Screening crystals of space group P6_3/mmc for a given bulk modulus

The aim is to find, among 8 crystals of space group P6_3/mmc, one whose bulk modulus equals 73.06 GPa within 2.00 GPa. Candidates are calculated one at a time with optB88-vdW, using SIESTA 5.4.2. Earlier calculations give the volume per atom for every candidate, as listed in the following table.

| candidate | volume per atom (Å³) |
|---|---|
| BP | 16.366 |
| WTe2 | 26.482 |
| NaNbO2 | 11.127 |
| GaP | 24.938 |
| RbZnCl3 | 25.540 |
| MoTe2 | 26.542 |
| WSe2 | 21.308 |
| NaNbSe2 | 20.885 |

Earlier results for crystals of space group P6_3/mmc link a larger volume per atom to a lower bulk modulus in most cases, and the candidates are chosen accordingly.

WTe2 is calculated first and gives a bulk modulus of 56.40 GPa. Being below the target, the result calls for a smaller volume per atom. The next candidate, GaP at 24.938 Å³, gives 41.61 GPa. Contrary to the rule of thumb, GaP moved the result away from the target. The volume per atom thus does not determine the outcome alone, and the search goes on. To raise the result, we select NaNbSe2, with a smaller volume per atom of 20.885 Å³. Its value is 66.89 GPa. This is below the target, so a crystal with a smaller volume per atom is next: BP, with 16.366 Å³. It gives 74.38 GPa. With a result matching 73.06 GPa, this crystal is the one sought, identified after four runs.